We look for a lattice thermal conductivity at 300 K of 5 W/(m K), within 1 W/(m K), among 15 crystals of space group P3m1. Each candidate gets its own PET-OMat-S calculation in UPET.

For each candidate, the transverse speed of sound is known from earlier calculations. The table shows these values.

| candidate | transverse speed of sound (km/s) |
|---|---|
| MgCd5Te4Se2 | 1.61 |
| MgCdHgTe3 | 1.51 |
| AlGa2SbAs2 | 2.67 |
| ZnCd3Te2Se2 | 1.72 |
| Al2InP3 | 3.54 |
| AlGaBAs3 | 3.18 |
| Ga3InSb2As2 | 2.32 |
| Ga2InAsP2 | 2.86 |
| CdHgS2 | 1.67 |
| Zn5CdSe2S4 | 2.47 |
| AlIn5Sb3As3 | 1.99 |
| Al2InAs3 | 2.79 |
| Mg2ZnCdS4 | 2.55 |
| ScAlN2 | 4.32 |
| ZnCd5Te4Se2 | 1.65 |

The choice is guided by earlier results. For crystals of space group P3m1, a higher transverse speed of sound mostly means a higher lattice thermal conductivity at 300 K. First comes Al2InAs3. The calculated lattice thermal conductivity at 300 K is 20 W/(m K). Above target. We move to a lower transverse speed of sound and calculate AlIn5Sb3As3, at 1.99 km/s. This gives 5 W/(m K). This crystal is the one we were looking for. The search ends after two runs.